**A target Young's modulus among crystals of space group Immm**

Here we have 11 crystals of space group Immm, and we want the one whose Young's modulus is 354 GPa, give or take 10 GPa. The Young's modulus of each candidate gets calculated with MACE-MPA-0 in MACE, one after the other.

From earlier calculations we already know the mean nearest-neighbour distance of each candidate:

| candidate | mean nearest-neighbour distance (Å) |
|---|---|
| NbCr2N3 | 2.0517 |
| Ca2MgS3 | 2.7244 |
| Ir3SnO8 | 2.0035 |
| Th2ZnN3 | 2.2099 |
| Pd3Pt2 | 2.7769 |
| Ta2CrC3 | 2.1534 |
| K2MgO2 | 2.2908 |
| HfSi2GeO8 | 1.8377 |
| MnFeNi5Pd | 2.5666 |
| Na2TiO3 | 2.0842 |
| Co2PdSi6 | 2.3416 |

Going by earlier results for crystals of space group Immm, those whose mean nearest-neighbour distance is larger mostly have a Young's modulus that is lower. That steers the next pick.

We start with Na2TiO3, whose Young's modulus comes out as 189 GPa. This undershoots. The search turns to HfSi2GeO8, whose mean nearest-neighbour distance is smaller at 1.8377 Å. The result is 352 GPa. So the search is over, since this crystal is the one being looked for.